Solution sheet: elastic constant C13 of crystals that contain indium

Among 11 crystals that contain indium, which one has an elastic constant C13 of 78.09 GPa, within 3.00 GPa? Calculations with MACE-MPA-0 in MACE 0.3.16 check one candidate at a time.

The mean nearest-neighbour distance of every candidate is known from earlier calculations. Here they are.

| candidate | structure | mean nearest-neighbour distance (Å) |
|---|---|---|
| Mg3GaInO6 | R3m | 1.99 |
| Ga2In5Sb7 | R3m | 2.79 |
| In3AgSe2N2 | P-4m2 | 2.38 |
| InCuAu | P3m1 | 2.69 |
| Al3Ga4InSb8 | P3m1 | 2.69 |
| Sc2InP3 | P-6m2 | 2.68 |
| InFeNiO4 | R3m | 2.03 |
| ScIn3O6 | R3 | 2.13 |
| Sc4InN5 | I4/m | 2.21 |
| In5P3N2 | R3m | 2.34 |
| Sc2GaIn2N5 | R3m | 2.26 |

Among crystals that contain indium, earlier results link mean nearest-neighbour distance and elastic constant C13. A larger mean nearest-neighbour distance mostly means a lower elastic constant C13. We pick candidates on that basis.

The first candidate is Al3Ga4InSb8. Its elastic constant C13 comes out as 26.68 GPa. This is too low, so we need a smaller mean nearest-neighbour distance. ScIn3O6 has 2.13 Å. Its result is 103.52 GPa. The last two results give a straight line. The target lies at a mean nearest-neighbour distance of about 2.32 Å. Of the candidates left, In5P3N2 is closest (2.34 Å). It gives 50.52 GPa. From the last two results, a straight line points to a mean nearest-neighbour distance near 2.23 Å. Sc4InN5 is nearest among the rest, at 2.21 Å. It gives 101.28 GPa. A straight line through the last two results puts the target at a mean nearest-neighbour distance of about 2.27 Å. Of those left, Sc2GaIn2N5 comes nearest, with 2.26 Å. It gives 84.65 GPa. Step back over the results. The rule and the values so far bound the mean nearest-neighbour distance from 2.26 Å to 2.34 Å. No untried candidate fits inside these bounds. Best value reached: 84.65 GPa, for Sc2GaIn2N5. Runs made in total: five runs.